Searching among crystals that contain nitrogen for a wanted density

I tried to identify which of 11 crystals that contain nitrogen has a density matching 3.4 g/cm³ within 0.1 g/cm³. For this I ran PBEsol calculations in ABINIT, one candidate at a time. I started from the known mean atomic mass of the candidates, listed below.

```
candidate          mean atomic mass (u)
ScAlN2 (P3m1)                        25
Ca2BrN (R-3m)                        44
ScAl2InN4 (R3m)                      34
AlIn2AsN2 (P3m1)                     60
Ga3As2N (I-4m2)                      62
ScCuNF (P3m1)                        35
Ga3AsPN (P3m1)                       55
ZrN (rock salt)                      53
ZrSi3GeSnN8 (R3m)                    34
NbN (P-62m)                          53
Ca3SnN (Pm-3m)                       51
```

For crystals that contain nitrogen, earlier results suggest that the density is mostly higher when the mean atomic mass is higher. I used this rule to pick candidates. The search started with ScCuNF, whose density turned out to be 4.1 g/cm³. To bring the result down, I went to ScAlN2, which has a lower mean atomic mass (25 u). Its result was 3.4 g/cm³. I took this crystal as the answer, having made two runs.